# Finding the strain along [0001] under uniaxial stress that gives NbN (NiAs type) a chosen volume per atom

Let me now determine at which strain along [0001] under uniaxial stress the volume per atom of NbN (NiAs type) equals 11.047 Å³ to within 0.010 Å³. I calculate it with r2SCAN, running VASP 6.6.1. Runs are possible at 0, +1, +2 and +3 %, and at no other settings.

At +1 % I obtain 10.977 Å³.
So far the result is too low, and I know that stretching a crystal usually gives it more volume. That points me to +3 %. It gives 11.113 Å³.
The linear estimate from the last two runs is about +2.0 %. The nearest setting I can use is +2 %, and there I obtain 11.045 Å³.
That is within the tolerance, so I stop here.